## Looking through crystals with the wurtzite structure for a crystal with a given minimum optical phonon frequency

We search 10 crystals with the wurtzite structure for one with a minimum optical phonon frequency of 41 cm⁻¹ to within 2 cm⁻¹, running MACE-MPA-0 calculations in MACE 0.3.16 one candidate at a time. Here is the volume per atom of each candidate, as found in earlier calculations.

```json
[
  {"candidate": "CdO", "volume per atom (Å³)": 17.03},
  {"candidate": "CdS", "volume per atom (Å³)": 26.32},
  {"candidate": "GaP", "volume per atom (Å³)": 20.99},
  {"candidate": "ZnTe", "volume per atom (Å³)": 29.92},
  {"candidate": "CdSe", "volume per atom (Å³)": 30.30},
  {"candidate": "CdTe", "volume per atom (Å³)": 36.86},
  {"candidate": "AlP", "volume per atom (Å³)": 20.80},
  {"candidate": "MgTe", "volume per atom (Å³)": 34.48},
  {"candidate": "CuO", "volume per atom (Å³)": 11.54},
  {"candidate": "SnC", "volume per atom (Å³)": 16.31}
]
```

Among crystals with the wurtzite structure, a larger volume per atom has mostly gone with a lower minimum optical phonon frequency in earlier results, which helps us decide what to try.

1. The first candidate is CdO, with a minimum optical phonon frequency of 55 cm⁻¹.
2. Since the result is above the target, we pick a crystal with a larger volume per atom, namely GaP (20.99 Å³). It gives 84 cm⁻¹.
3. This time the rule of thumb fails: GaP takes us further from the target, which shows that the volume per atom alone does not decide the outcome. We continue. We need to come down, so we try a larger volume per atom: MgTe at 34.48 Å³, which gives 36 cm⁻¹.
4. Linear estimate from the last two results: a volume per atom of about 33.07 Å³. The nearest remaining candidate is CdSe, with 30.30 Å³, and it gives 35 cm⁻¹.
5. The rule of thumb does not hold for CdSe, whose result moved away from the target. Other factors besides the volume per atom matter, so we carry on. We need to go up, so we try a smaller volume per atom: ZnTe at 29.92 Å³, which gives 42 cm⁻¹.

With this result within the tolerance, we have found our crystal after five runs in total.